Candidates: 10 crystals that contain magnesium. The elastic constant C11 of each is calculated in turn with PBE in VASP until one reaches 47 GPa within 9 GPa.

Known formation energies of the candidates, from earlier calculations, are as follows.

```
candidate,structure,formation energy (eV/atom)
Mg4NbAlO8,I-4,-2.715
MgGeSn2O6,R3,-1.661
MgSnO3,cubic perovskite,-1.480
MgO,rock salt,-2.731
Mg3Cd3SeS5,P3m1,-0.997
LiMgSn,half-Heusler,-0.112
MgZn2Te2Se,P3m1,-0.645
MgIn3,P4/mmm,-0.039
MgAl2As2,R-3m,-0.363
Mg3Te2S,I-4m2,-1.017
```

For crystals that contain magnesium, earlier results show that those with a higher formation energy mostly have a lower elastic constant C11. The next candidate is chosen on this basis.

Mg3Cd3SeS5 is calculated first. Its elastic constant C11 is 78 GPa.

To bring the value down, a crystal with a higher formation energy is taken: MgZn2Te2Se, at −0.645 eV/atom. Its result is 70 GPa.

The last value is too high. Moving to a higher formation energy, the next candidate is MgAl2As2, with −0.363 eV/atom. It gives 113 GPa.

The result for MgAl2As2 moved away from the target, contrary to the rule of thumb. The formation energy is therefore not the only factor. The search continues. To bring the value down, a crystal with a higher formation energy is taken: MgIn3, at −0.039 eV/atom. Its result is 53 GPa.

This crystal satisfies the requirement, so no further candidates are checked. Total: four runs.